Task: find the pressure that brings the band gap of H11C19 (P2_1/c) to 1.246 eV. The result may deviate by 0.007 eV. We compute with PBEsol+D3 in GPAW. The structures used here come from a relaxation with r2SCAN+D3(BJ). The available settings are 0, 0.5, 1 and 2 GPa. No others can be used.

We start at 0 GPa. The result is 1.290 eV. An extreme setting was tried first. The value there is too high. Only one direction is left open. Setting 0.5 GPa is run next. It yields 1.266 eV. A linear estimate puts the target at about 0.92 GPa. The closest setting we can use is 1 GPa. This yields 1.233 eV. The settings 0.5 GPa and 1 GPa are neighbours. The target 1.246 eV lies between their results. Neither result is within the tolerance. The closest is 1 GPa, with 1.233 eV. A straight line between the two results reaches the target at about 0.80 GPa.